Here the question is which crystal among 12 crystals of space group P4/mmm reaches a maximum zone-centre phonon frequency without LO shift of 205 cm⁻¹, within 4 cm⁻¹. We calculate the maximum zone-centre phonon frequency without LO shift candidate by candidate with EAM in LAMMPS. From earlier calculations we know the mean nearest-neighbour distance of each candidate, and these values are collected in the table that follows.

| candidate | mean nearest-neighbour distance (Å) |
|---|---|
| Ta5Mo3 | 2.79 |
| NiCu2Ag | 2.65 |
| Fe2Co5Ni | 2.51 |
| NiAg3 | 2.75 |
| FeCu | 2.55 |
| Cu5Ag | 2.57 |
| CoNi3 | 2.44 |
| FeNi5Pt2 | 2.53 |
| FeNi6Pd | 2.50 |
| TiMo3 | 2.74 |
| Fe6Pd5Pt | 2.64 |
| MgAuPd6 | 2.77 |

For crystals of space group P4/mmm, earlier results suggest that a larger mean nearest-neighbour distance mostly goes with a lower maximum zone-centre phonon frequency without LO shift. This trend helps us decide which candidate to try next.

We start with CoNi3, whose maximum zone-centre phonon frequency without LO shift comes out as 287 cm⁻¹. Too high. A crystal with a larger mean nearest-neighbour distance should bring us closer, so we try NiCu2Ag with 2.65 Å, which gives 236 cm⁻¹. From the last two results, a linear estimate gives a mean nearest-neighbour distance of roughly 2.78 Å. Among the candidates left, MgAuPd6 is nearest with 2.77 Å. The result is 335 cm⁻¹. The result for MgAuPd6 moved away from the target, against the rule of thumb, so the mean nearest-neighbour distance is not all that counts. We continue the search. Since we are above the target, the next candidate should have a larger mean nearest-neighbour distance. We choose Ta5Mo3, whose mean nearest-neighbour distance is 2.79 Å, and get 206 cm⁻¹. The search among the crystals is complete, since this one meets the target of 205 cm⁻¹.